Using r2SCANh in VASP, we calculate the band gap of 11 crystals of three elements one after another until one reaches 1.87 eV within 0.20 eV. The calculations start from structures relaxed with PBEsol.

We list the known mean atomic mass of all candidates below.

| candidate | mean atomic mass (u) |
|---|---|
| Cd2HgSe3 (P3m1) | 110.39 |
| HfTiO4 (P2/c) | 48.39 |
| GaInO3 (R3c) | 46.51 |
| GaInN2 (P3m1) | 53.14 |
| AgHF2 (R-3m) | 36.72 |
| LuVO4 (I4_1/a) | 48.32 |
| TeH2O3 (P1) | 29.60 |
| Cs2SnI6 (Fm-3m) | 127.33 |
| Ga3AlAs4 (Cm) | 66.98 |
| LiZnAs (half-Heusler) | 49.08 |
| NaGaO2 (R-3m) | 31.18 |

For crystals of three elements, earlier results link a higher mean atomic mass to a smaller band gap in most cases, which directs the search.

The first candidate, LuVO4, gives 3.78 eV. The value exceeds the target, and we choose Ga3AlAs4, whose mean atomic mass is higher at 66.98 u. It gives 1.58 eV. A linear estimate from the last two points suggests a mean atomic mass near 64.52 u. The closest remaining candidate is GaInN2, at 53.14 u, giving 1.33 eV. Contrary to the rule of thumb, GaInN2 lands further from the target, which shows that mean atomic mass is not all that counts. The search goes on. Being below the target, this points to a crystal with a lower mean atomic mass, and HfTiO4, at 48.39 u, yields 4.18 eV. This is too high, so we turn to a crystal with a higher mean atomic mass: LiZnAs, with 49.08 u, gives 1.82 eV. This crystal therefore matches the target of 1.87 eV, and the search stops after five runs.